### Determination of the biaxial strain in the (100) plane that yields a prescribed volume per atom in GaInCuAgSe4 (I-4)

For GaInCuAgSe4 (I-4), the biaxial strain in the (100) plane giving a volume per atom of 24.705 Å³ within 0.020 Å³ is searched for, using r2SCAN as implemented in VASP 6.6.1. The settings considered here are restricted to 0, +1, +2 and +3 %.

The first run, at +1 %, yields 24.887 Å³. It is known that stretching a crystal usually gives it more volume. With the current value too high, the calculation was therefore repeated at 0 %, which yielded 24.718 Å³. The target is thus reached within the tolerance, and the search was completed after two runs.